## Looking through crystals that contain aluminium for the bulk modulus we are after

Take 11 crystals that contain aluminium. We look for a bulk modulus of 133.8 GPa, with a tolerance of 7.0 GPa. We calculate one crystal after another with PBEsol in the unnamed code.

The table below lists the formation energy for each candidate. These values come from earlier calculations.

```
candidate,structure,formation energy (eV/atom)
AlGa2In3Sb6,C222,-0.0843
TiAl6W,Cmmm,-0.2982
ScAlN2,R-3m,-1.6375
Sc3Al3Ga2Ir,P-62m,-0.8126
TiAlWC,P-3m1,-0.4347
ZrAlCN,R3m,-0.8397
Al2Ga3InSb6,Cm,-0.1064
Al2CuAgS4,I-4,-0.7954
ThLuAl6,P-6m2,-0.3753
Al3Ga2InN6,Cm,-0.8866
Ti2Al3C4,P6_3/mmc,-0.4324
```

Earlier results give us a hint for crystals that contain aluminium. Those with a higher formation energy mostly have a lower bulk modulus. We let this guide the choice. Take ScAlN2 first. It gives 231.7 GPa. The result is too high, so the next formation energy should be higher. ZrAlCN has -0.8397 eV/atom. It gives 224.8 GPa. Too high. We move to TiAl6W, whose formation energy is higher at -0.2982 eV/atom. That gives 134.8 GPa. That result falls inside the tolerance. The search ends here with this crystal, after three runs.